Searching crystals that contain boron for a given effective electron mass

Among 12 crystals that contain boron, the search looks for one with an effective electron mass of 0.423 mₑ (within 0.010 mₑ). Each candidate is calculated separately with LDA in ABINIT. For each candidate, the band gap is already known from previous calculations. These values are listed below.

```
candidate,structure,band gap (eV)
AlB3P4,P-43m,0.81
GaB2PN2,P3m1,0.58
BAsO4,I-4,4.72
BN,P-6m2,4.23
BPO4,I-4,7.55
InBN2,I-42d,2.07
B3Sb2As,P3m1,0.66
BN,P6_3/mmc,3.44
Al2BAsP2,I-4m2,0.53
AlBN2,P-4m2,3.03
AlBN2,P3m1,4.10
B3AsP2,P3m1,1.01
```

Among crystals that contain boron, earlier results suggest that a larger band gap mostly goes with a larger effective electron mass. The search uses this to choose the next candidate.

First, Al2BAsP2 is calculated. Its effective electron mass is 0.307 mₑ. To bring the result up, the search picks a crystal with a larger band gap: InBN2 (2.07 eV). It gives 0.369 mₑ. A linear estimate from the last two results places the target near a band gap of 3.41 eV. The closest remaining candidate is BN (P6_3/mmc), at 3.44 eV. It gives 0.511 mₑ. Drawing a straight line through the last two points gives a band gap of roughly 2.59 eV for the target, and the nearest remaining candidate, AlBN2 (P-4m2) (3.03 eV), yields 0.420 mₑ. This crystal fits the search, and no further candidates are needed.